Finding the share of S replaced by Se that gives HgSbS3 (single layer) the wanted band gap

We look for the share of S replaced by Se that gives HgSbS3 (single layer) a band gap of 1.23 eV, within 0.03 eV. Each run is a PBEsol calculation in Quantum ESPRESSO. You can run the calculation at 0, 33.3, 66.7, 83.3 and 100 %, but at no other setting.

The first run is at 66.7 %. It gives 0.75 eV.

Too low. With only one run, the direction is unknown. So we try 0 % next and get 1.23 eV.

This is close enough to 1.23 eV. We stop after two runs.